## Reaching a set band gap in SnO2 (rutile) by adjusting the biaxial strain in the (100) plane

This section searches for the biaxial strain in the (100) plane at which SnO2 (rutile) has a band gap of 1.33 eV, within 0.03 eV. The runs use LDA in FLEUR MaX-R8.1. These calculations start from structures that had already been relaxed with HSE06. The data set covers -3.6, -2.4, -1.2 and 0 % and no intermediate settings.

The search opens with a run at 0 %, which gives 1.03 eV.

Starting from an end of the range produced a value that was too low, so all remaining candidates lie on one side. Next in line is -2.4 %, with a result of 1.35 eV.

This is within the tolerance, so the search ends here.